We looked for the biaxial strain in the (0001) plane at which the mean nearest-neighbour distance of Al2Ga3SbAs4 (R3m) comes to 2.4650 Å, give or take 0.0007 Å. All runs were done with PBEsol in VASP 6.6.1. Runs exist for -1.6, -0.8, 0, +0.8 and +1.6 % and for no other settings.

A first calculation at 0 % comes out at 2.4729 Å. The value so far is too high. Since stretching a crystal usually moves its atoms apart, the next setting to try is -0.8 %, which gives 2.4697 Å. The last two points, joined by a straight line, hit the target at about -1.98 %. At -1.6 %, the nearest setting on offer, the result is 2.4653 Å. That result is within the tolerance, which ends the search.